Biaxial strain in the (0001) plane required for a given density of MgSiO3 (R-3)

The aim is to find the biaxial strain in the (0001) plane at which the density of MgSiO3 (R-3) reaches 3.711 g/cm³, within 0.008 g/cm³. This is determined by calculations with rigid-ion Morse in LAMMPS 22 Jul 2025. Runs can be carried out at -3, -2, -1 and 0 % and at no other settings.

The first setting tested was 0 %, giving 3.602 g/cm³. It is known that stretching a crystal usually lowers its density. Because the current value is too low, −1 % was chosen next, and it yielded 3.657 g/cm³.

A linear estimate from the last two results places the target near −2.0 %. The closest available setting is −2 %, which gave 3.713 g/cm³. This lies within the tolerance, and the search was completed.